## Locating the share of S replaced by Te at which GaCuS2 (I-42d) attains a given lattice parameter a

The aim here is to find the share of S replaced by Te for which GaCuS2 (I-42d) has a lattice parameter a of 5.52 Å, within 0.03 Å, using HSE06 calculations in the unnamed plane-wave code. Runs are limited to 0, 25, 50, 75 and 100 %, and no intermediate settings are available.

At 75 %, the starting point, the result is 5.89 Å. As the result is too high and the direction of change is not yet known, a second calculation follows at 50 %. It yields 5.72 Å. Drawing a straight line through the two most recent points gives about 21 % for the target. The closest setting we can use is 25 %, and it yields 5.54 Å. The result is within the tolerance of the target value, so no further runs are needed.

A summary of these runs, in the order in which they were performed, is given in the following table.

| share replaced (%) | a (Å) |
|---|---|
| 75 | 5.89 |
| 50 | 5.72 |
| 25 | 5.54 |